# Searching crystals of four elements for a target band gap

Among 14 crystals of four elements, we seek one with a band gap of 1.731 eV, allowing a deviation of 0.100 eV. Each candidate is calculated separately with PBEsol, using Quantum ESPRESSO.

Before any calculation of the target property, the mean atomic mass of every candidate was already available, as listed below.

```
candidate            mean atomic mass (u)
YScGaN3 (I4mm)                         41
Mg4Te2SeS (Pmm2)                       58
Pd2Pt2SiGe (Cm)                       117
Na2ZrMoO6 (R3)                         33
Cs2LiAlH6 (Fm-3m)                      31
Sc3AlInN5 (I4mm)                       35
ScAlIn4As6 (P3m1)                      82
KYCd2Cl8 (Cm)                          53
Al5Ga3C2O8 (P1)                        28
Ba2CdHgTe4 (Pmn2_1)                   137
SrFePbBi (I4/mmm)                     140
Hg4Te2SeS (Pmm2)                      146
Si6GeSn2C3 (P1)                        43
Na6LiAuS4 (C2/m)                       39
```

Earlier results for crystals of four elements show that those with a higher mean atomic mass mostly have a smaller band gap, and this guided the choice of candidates.

The search starts with KYCd2Cl8, whose band gap comes out at 3.015 eV.

That result is too high, so the next candidate is a crystal with a higher mean atomic mass: Pd2Pt2SiGe, whose mean atomic mass is 117 u. It gives 0.000 eV.

A linear estimate from the last two results suggests a mean atomic mass of about 80 u. Among the crystals not yet calculated, ScAlIn4As6 is the closest, at 82 u, and its result is 0.409 eV.

The result is too low. A crystal with a lower mean atomic mass is chosen next, namely Mg4Te2SeS, with 58 u, and the calculation gives 1.704 eV.

With 1.704 eV, Mg4Te2SeS meets the target of 1.731 eV after four runs.